To find the share of Ga replaced by In at which the Debye temperature of GaAs (zinc blende) comes to 240.8 K (within 4.0 K), I ran SevenNet-0 calculations in SevenNet. Settings other than 0, 25, 50, 75 and 100 % could not be run, so only those values are covered.

First try: 0 %, which gives 264.6 K. With the first run at the end of the range already too high, the search could only move one way. Running 25 % gave 239.3 K.

That matches 240.8 K within tolerance, so the search is done. By interpolation between the runs, the setting for exactly 240.8 K is near 23.5 %.